**Films with (11-20) faces that contain oxygen: selection by ionisation energy**

Among 10 films with (11-20) faces that contain oxygen, one with an ionisation energy of 4.37 eV (tolerance 0.10 eV) is sought. Candidates are calculated one by one using PBEsol in VASP 6.6.1. Table of mean nearest-neighbour distances for all candidates, taken from earlier calculations:

```
candidate,crystal structure,film,mean nearest-neighbour distance (Å)
KScO2(11-20),R-3m,4.8 Å,2.2070
Gd2SeO2(11-20),P-3m1,3.9 Å,2.2751
MgZnCdO3(11-20),P3m1,9.3 Å,2.0394
Li2NbBiO6(11-20),R-3,5.2 Å,1.9402
CuScO2(11-20),P6_3/mmc,6.4 Å,1.8598
LiTaO2(11-20),P6_3/mmc,7.2 Å,1.9753
Al3GaO6(11-20),R-3,7.3 Å,1.8124
LiGaO2(11-20),R-3m,7.3 Å,1.9312
YCoO3(11-20),R-3c,8.0 Å,1.9369
GaSiO3(11-20),P-31m,9.4 Å,1.7668
```

For films with (11-20) faces that contain oxygen, earlier results link a larger mean nearest-neighbour distance to a mostly lower ionisation energy. The next candidate is chosen on that basis.

The search begins with LiTaO2(11-20), for which the result is 3.19 eV.

This is too low, so a crystal with a smaller mean nearest-neighbour distance is next: CuScO2(11-20), with 1.8598 Å. It gives 4.43 eV.

The search ends here with this crystal. Total: two runs.